# Screening crystals of space group C2/m for a desired mean nearest-neighbour distance

Which of 13 crystals of space group C2/m has a mean nearest-neighbour distance of 2.6350 Å, within 0.0400 Å? The mean nearest-neighbour distance is calculated with PBEsol in VASP 6.6.1, one candidate at a time. The mean atomic mass is already known for each candidate and is listed below.

```
candidate    mean atomic mass (u)
Y3Ga4N7                        46
Sb4Te5Se                      120
MgAlMo4                        73
Hg2Pb3S5                      118
K2LaAlTe4                      94
NaInTeSe                       86
Al6Ni5Pd                       47
Ta2Co3RhRu2                   105
Sc3GaIn2N6                     43
Sn7Se5S2                       92
LaLuS3                         82
Sr2SO5                         36
Zr7HfN8                        58
```

Earlier results for crystals of space group C2/m show that those with a higher mean atomic mass mostly have a larger mean nearest-neighbour distance. This guides the choice of candidates.

1. The first candidate is Al6Ni5Pd, whose mean nearest-neighbour distance comes out as 2.4813 Å.
2. As the value is below the target, MgAlMo4 is tried next, having a higher mean atomic mass (73 u). It yields 2.6606 Å.

The target is met by MgAlMo4, with a value of 2.6606 Å.